Adjusting biaxial strain in the (001) plane to reach a target minimum direct gap in LaYTa2O8 (C2)

At which biaxial strain in the (001) plane does LaYTa2O8 (C2) have a minimum direct gap of 6.108 eV, to within 0.010 eV? Calculations with HSE06@PBE in GPAW 26.7.0 are used to answer this. These results rest on structures relaxed earlier with r2SCAN. Runs are possible only at the following settings: -1, 0, +1 and +2 %.

The first run, at +1 %, gives 6.181 eV.

That is too high, and one run does not show which way to go, so a second run follows at 0 %. It gives 6.110 eV.

That is close enough to 6.108 eV, and the search stops after two runs.